## Picking a crystal by its maximum zone-centre phonon frequency without LO shift from crystals that contain tantalum

Which of these 9 crystals that contain tantalum has a maximum zone-centre phonon frequency without LO shift of 550.4 cm⁻¹, within 20.0 cm⁻¹? We calculate the maximum zone-centre phonon frequency without LO shift for one candidate at a time, using r2SCAN in VASP 6.6.1. Before we start, it helps to look at the mean nearest-neighbour distance of each candidate. These values come from earlier calculations:

| candidate | structure | mean nearest-neighbour distance (Å) |
|---|---|---|
| TaC | rock salt | 2.2340 |
| TaGe2 | I4/mmm | 2.7649 |
| TaPd | P4/mmm | 2.8010 |
| TaN | wurtzite | 1.9664 |
| Ta2Al3Co | R-3m | 2.5910 |
| TaVO4 | R-3m | 2.0659 |
| TaAl | Cmmm | 2.8158 |
| TaNb3Sb4 | Pmm2 | 2.7931 |
| TaAlO4 | Cmmm | 1.9390 |

To choose well, we use what earlier results show for crystals that contain tantalum, namely that a larger mean nearest-neighbour distance mostly comes with a lower maximum zone-centre phonon frequency without LO shift.

1. We begin with TaN, and the result is 660.4 cm⁻¹.
2. To bring the value down, we go to a crystal with a larger mean nearest-neighbour distance: TaVO4, at 2.0659 Å. This gives 698.2 cm⁻¹.
3. TaVO4 moved us away from the target, which the rule of thumb did not predict. This shows that the mean nearest-neighbour distance is only part of the story. We continue the search. To bring the value down, we go to a crystal with a larger mean nearest-neighbour distance: TaC, at 2.2340 Å. This gives 534.4 cm⁻¹.

That is the crystal we wanted. The search ends here.